We search 11 crystals that contain selenium for a minimum direct gap of 0.188 eV, within 0.030 eV. Each candidate needs its own calculation. These use revPBE+D3(BJ) in CP2K. The atomic positions and cells had already been relaxed with PBE+D3(BJ).

The table below lists the candidates with their known mean atomic mass.

```
candidate	mean atomic mass (u)
P2Se3 (P2_1/c)	60
In6Se5S (Cm)	93
In2TeSe (Cm)	109
GeAsSe (Pnna)	76
BiSbSe3 (C2/m)	114
GaIn3Se4 (Cm)	91
Ga2SeS (R3m)	63
Ga4TeSe3 (P3m1)	80
Ga7InSe7S (P3m1)	74
Ga3In3Te2Se4 (Cm)	94
GaIn3Se4 (Pm)	91
```

We know something about crystals that contain selenium from earlier results. When their mean atomic mass rises, their minimum direct gap mostly falls. So a candidate with a higher mean atomic mass likely has a smaller minimum direct gap.

First comes Ga2SeS. The calculated minimum direct gap is 1.149 eV.

The result is above the target. The next candidate should have a higher mean atomic mass. We take In2TeSe, whose mean atomic mass is 109 u. It gives 0.279 eV.

The last two results give a linear estimate. The target should lie at a mean atomic mass of about 114 u. Among those left, BiSbSe3 is closest at 114 u. It yields 0.170 eV.

The value agrees with 0.188 eV within the tolerance. So this crystal is the one we wanted.